Which of 11 crystals that contain zirconium has an elastic constant C13 of 59.9 GPa, within 4.0 GPa? We calculate the elastic constant C13 for one candidate at a time with MACE-MPA-0 in MACE. The table below collects the mean nearest-neighbour distance of the candidates from earlier calculations.

| candidate | mean nearest-neighbour distance (Å) |
|---|---|
| ZrNb2WN4 (P3m1) | 2.2120 |
| Zr2HfTaN4 (P-6m2) | 2.2501 |
| Zr2Mn3Fe3N2 (P-4m2) | 2.0977 |
| ZrTi4N5 (R-3m) | 2.1422 |
| Zr2TiS6 (P-3m1) | 2.5531 |
| BaZrAl4Au4 (P4mm) | 2.6950 |
| ZrCrSiN3 (P3m1) | 2.0197 |
| ZrTi4N5 (I4/m) | 2.0988 |
| Zr3C2 (P6_3/mmc) | 2.2766 |
| ZrNbGe2O8 (I-4m2) | 1.8310 |
| Ba3ZrNb2O9 (P-3m1) | 2.2546 |

Among crystals that contain zirconium, a larger mean nearest-neighbour distance mostly goes with a lower elastic constant C13, according to earlier results. The search uses this to choose among the candidates.

1. First, we calculate Zr2Mn3Fe3N2 and obtain 101.3 GPa.
2. To bring the result down toward the target, we choose a larger mean nearest-neighbour distance: Zr3C2 with 2.2766 Å, giving 60.1 GPa.

This crystal matches the target of 59.9 GPa, so no further candidate is needed.